# Crystals of four elements screened for formation energy

The task is to find which of 14 crystals of four elements has a formation energy of -1.2861 eV/atom, within 0.0700 eV/atom. The formation energy is calculated for one candidate at a time with PBEsol in VASP 6.6.1. Values of mean nearest-neighbour distance for each candidate, from earlier calculations, are listed below.

<table>
<tr><th>candidate</th><th>mean nearest-neighbour distance (Å)</th></tr>
<tr><td>TiNb2MoN4 (P3m1)</td><td>2.1692</td></tr>
<tr><td>CdSiH2O4 (Pm)</td><td>1.3852</td></tr>
<tr><td>BaSr3Sn4O8 (P1)</td><td>2.2107</td></tr>
<tr><td>Y2ScGaN4 (P4mm)</td><td>2.1602</td></tr>
<tr><td>ScNbSiGe (Pmc2_1)</td><td>2.5646</td></tr>
<tr><td>InSb3Se2O4 (Amm2)</td><td>2.3403</td></tr>
<tr><td>Ta2Ge2SnC (I-4m2)</td><td>2.3422</td></tr>
<tr><td>AlGa4SbAs4 (I-4m2)</td><td>2.4817</td></tr>
<tr><td>KRuSn2O6 (P4/mmm)</td><td>2.1640</td></tr>
<tr><td>Li4In2CoCu (R3m)</td><td>2.6342</td></tr>
<tr><td>CuCSN (P6_3mc)</td><td>1.4684</td></tr>
<tr><td>ScTaInAs (Pmmn)</td><td>2.6182</td></tr>
<tr><td>Zn2PbSeS2 (I-4m2)</td><td>2.4457</td></tr>
<tr><td>CaCuSO (Pmmm)</td><td>2.2284</td></tr>
</table>

In earlier results for crystals of four elements, mean nearest-neighbour distance and formation energy mostly increase together. Candidates are chosen accordingly.

1. Y2ScGaN4 is calculated first and gives -1.3948 eV/atom.
2. Too low. Moving to a larger mean nearest-neighbour distance, the next run is BaSr3Sn4O8 (mean nearest-neighbour distance 2.2107 Å), with a result of -2.1035 eV/atom.
3. BaSr3Sn4O8 moved the result away from the target. The mean nearest-neighbour distance is evidently an incomplete guide, and the search continues. Since the value is below the target, Li4In2CoCu is chosen next for its larger mean nearest-neighbour distance of 2.6342 Å. It yields -0.1162 eV/atom.
4. A straight line through the last two results puts the target at a mean nearest-neighbour distance of about 2.3849 Å. Of the remaining candidates, Ta2Ge2SnC comes nearest (2.3422 Å), and it gives 0.3055 eV/atom.
5. The result for Ta2Ge2SnC does not follow the trend in mean nearest-neighbour distance. The search is continued with this in mind. Since the value is above the target, CaCuSO is chosen next for its smaller mean nearest-neighbour distance of 2.2284 Å. It yields -1.2435 eV/atom.

With this result the target of -1.2861 eV/atom is met. This is the crystal sought.